Searching among crystals of space group Immm for a wanted refractive index

This section searches 11 crystals of space group Immm for one with a refractive index of 2.5. A deviation of 0.1 is allowed. Each candidate is calculated separately with PBE in VASP 6.6.1.

For each candidate, the minimum direct gap is already known from earlier work. The table shows these values.

```
candidate	minimum direct gap (eV)
Al2GaN3	2.65
Sc2GaN3	1.71
TiSi3O8	1.73
Si3GeO8	3.52
Ce2ZrO6	1.95
Al2InN3	2.39
NaO	2.09
LiC	3.56
ZrHf3O8	3.72
Rb2PtS2	1.78
Ti3GeO8	1.38
```

Earlier results for crystals of space group Immm show a trend. Those with a larger minimum direct gap mostly have a lower refractive index. We use this to guide the choice.

The first candidate is Si3GeO8. Its refractive index comes out as 1.9.

The value lies below the target. A crystal with a smaller minimum direct gap is therefore next. This is Al2InN3, at 2.39 eV. The result is 2.6.

The result lies within the tolerance. This crystal is the answer, found after two runs.